### Screening crystals of four elements for a target minimum direct gap

We search 10 crystals of four elements for a minimum direct gap of 3.557 eV, allowing 0.100 eV. The candidates are calculated one after another with PBEsol+D3(BJ), using SIESTA 5.4.2. We begin from earlier calculations, which give the following mean nearest-neighbour distance for the candidates.

\begin{tabular}{lr}
\hline
candidate & mean nearest-neighbour distance (Å) \\
\hline
Rb2LiBiCl6 (P4/mmm) & 2.749 \\
NaZnHBr2 (Pmmm) & 2.379 \\
Ga4SbAsP2 (Cm) & 2.394 \\
ZnCdAsI (P3m1) & 2.573 \\
Ba2Na2H3F3 (P-4m2) & 2.221 \\
Mg2ZnCdSe4 (P3m1) & 2.523 \\
Cs2InBiF6 (Fm-3m) & 2.515 \\
AlInSbP (Pmm2) & 2.505 \\
MgCdH4O4 (C2/m) & 1.226 \\
NaMgHBr2 (Pmmm) & 2.450 \\
\hline
\end{tabular}

For crystals of four elements, earlier results show that mean nearest-neighbour distance and minimum direct gap mostly move in opposite directions: a larger mean nearest-neighbour distance usually means a smaller minimum direct gap. The choice follows from this.

1. For the first candidate, Cs2InBiF6, the calculation gives 1.583 eV.
2. This is too low, so the next candidate should have a smaller mean nearest-neighbour distance: Ba2Na2H3F3, with 2.221 Å. It gives 3.498 eV.

Since this result lies within the tolerance, this crystal is the one sought.